Biaxial strain in the (001) plane needed for a chosen Drude plasma energy in Al2Au (antifluorite)

The aim here is to find the biaxial strain in the (001) plane at which Al2Au (antifluorite) has a Drude plasma energy of 7.624 eV, to within 0.006 eV. The runs were done with PBEsol in the unnamed code. Calculations are available only at the following settings: -1, 0, +1 and +2 %.

The first run, at -1 %, gives 7.680 eV. The first run sat at one end of the available settings and its value came out too high. That leaves only the settings on one side, so the next run uses +1 %, which gives 7.611 eV. The target lies between the results at -1 % and +1 %, so the next run is at 0 %, between the two. It gives 7.641 eV. Here the available settings are simply too coarse. The target of 7.624 eV falls between neighbouring settings 0 % and +1 %, and neither result is within the tolerance. Interpolating in a straight line gives about +0.6 %. The closest actual result is 7.611 eV, for +1 %.